The share of Li replaced by Na required for the shear modulus of LiH (rock salt) to reach 22.2 GPa, within a tolerance of 0.6 GPa, is located by a series of PBEsol runs in SIESTA. No settings other than 0, 25, 50, 75 and 100 % were available for the calculations.

The search is started at 50 %, where 28.7 GPa is obtained.
Being too high, this value is followed by a second run at 100 %, which is needed to determine the direction of change and gives 21.1 GPa.
The results at 50 % and 100 % lie on either side of the target, so 75 % is chosen next. It yields 23.9 GPa.
No setting meets the tolerance. The neighbouring settings 75 % and 100 % give results either side of the target of 22.2 GPa, but neither lies close enough. The nearer is 100 %, with 21.1 GPa, and a straight line between the two results reaches 22.2 GPa at about 90 %.